The question is at which pressure the volume per atom of Ba2SrTi3O9 (Cmmm) reaches 12.47 Å³, within 0.05 Å³. Calculations with PBE in VASP provide the answer. Only the settings 0, 4, 8, 12 and 16 GPa can be examined, as the runs are restricted to these values.

A first run at 0 GPa produces 12.75 Å³.

Because pressure lowers the volume per atom, a result that is too high points to the side of the range where 4 GPa lies, and the run at that setting gave 12.46 Å³.

This is close enough to the target of 12.47 Å³, and the search ended after two runs.

Exactly 12.47 Å³ would correspond, by interpolation between the runs, to roughly 3.86 GPa.